Which of 9 crystals of three elements has a density of states near the Fermi level of 0.38 states/eV per atom, within 0.01 states/eV per atom? We calculate the density of states near the Fermi level for one candidate at a time with LDA in ABINIT. The crystal structures were relaxed with rev-vdW-DF2 before these calculations.

Known mean atomic mass of each candidate:

```
candidate        mean atomic mass (u)
GeSn2C (P-6m2)                     81
BSbN2 (P-6m2)                      40
TaCrS4 (P-6m2)                     60
TaSiC2 (Pmm2)                      58
BSbN2 (R3m)                        40
InCuSi (I4mm)                      69
GaCuO2 (Cmc2_1)                    41
B2SbN3 (Fmm2)                      31
CdSnTe2 (P4mm)                    122
```

The search relies on a rule for crystals of three elements. From earlier results, those with a higher mean atomic mass mostly show a higher density of states near the Fermi level. The first candidate is CdSnTe2. Its density of states near the Fermi level comes out as 0.40 states/eV per atom. Too high. We pick a candidate with a lower mean atomic mass, GeSn2C (81 u). The result is 0.66 states/eV per atom. The result for GeSn2C does not follow the rule of thumb. So mean atomic mass does not explain everything. The search continues. We are above the target and go to a lower mean atomic mass: the calculation for B2SbN3, with a mean atomic mass of 31 u, yields 0.07 states/eV per atom. A straight line through the last two results points to a mean atomic mass of about 57 u. So TaSiC2, with 58 u, is next. This gives 0.37 states/eV per atom. This crystal meets the target of 0.38 states/eV per atom. The search ends here.